Target: an electron affinity of 2.46 eV for SrAlGaSe4 (P4/nbm), within 0.05 eV. The thickness of a film with (100) faces is varied in TASK runs with VASP 6.6.1. Before these calculations, the crystal structures had been relaxed with HSE06. The only available settings are 3.8, 7.7, 11.5 and 15.3 Å.

The search starts at 15.3 Å, which gives 3.40 eV. Because the first run already sits at the end of the available range and its result is too high, the search continues on the one remaining side with 7.7 Å, which yields 3.01 eV.

Still short of the target, the search goes further to 3.8 Å: 2.45 eV. The result is within tolerance, which ends the search after three runs.